The question addressed here is the strain along a shortest lattice vector under uniaxial stress needed for the film height of BiSbTeSe2 (single layer) to reach 7.168 Å within 0.005 Å. It is answered by PET-MAD-S 1.6+D3(BJ) calculations run in UPET. Calculations are available only at 0, +1, +2 and +4 %.

At +4 %, the starting point, the value is 7.065 Å. A value that is too low at the extreme setting of the range leaves only one direction open. The search continued with +2 % and obtained 7.115 Å. A straight line through the last two runs reaches the target at about -0.1 %. The nearest available setting is 0 %, which gives 7.169 Å. The value falls within the tolerance, which ends the search after three runs.